The minimum direct gap of WO3 (P-42_1m) depends on the strain along [110] under uniaxial stress, and the task is to find the setting at which it equals 0.923 eV within 0.003 eV. All calculations use PBEsol in SIESTA. Runs can be carried out only at 0, +0.5, +1 and +1.5 %, so the answer has to be found among these settings.

Starting at 0 %, the calculation returns 0.913 eV. With the first run at an extreme setting and its value too low, all remaining choices lay on one side. Of these, +1 % was taken next. Its result was 0.987 eV.

With the target somewhere between the values at 0 % and +1 %, the search continues at +0.5 %, where the result is 0.929 eV. Since the target of 0.923 eV falls between the results for 0 % and +0.5 %, and these are neighbouring settings, no setting in between is available to try. Neither result is within the tolerance, so the search stops here. The better of the two is +0.5 %, with 0.929 eV, and interpolating linearly gives about +0.31 % as the point where the target would be met.